For ZrTi3O8 (P-4m2), the biaxial strain in the (110) plane is varied until the volume per atom is within 0.02 Å³ of 11.91 Å³. All runs use r2SCAN in VASP. The data set contains runs at -3.6, -2.4, -1.2 and 0 % and at no other settings.

The search starts at 0 %, which gives 12.17 Å³. -2.4 % is chosen next. The value so far is too high, and stretching a crystal usually gives it more volume. The run with -2.4 % gives 11.91 Å³. This is within the tolerance, and the search ends.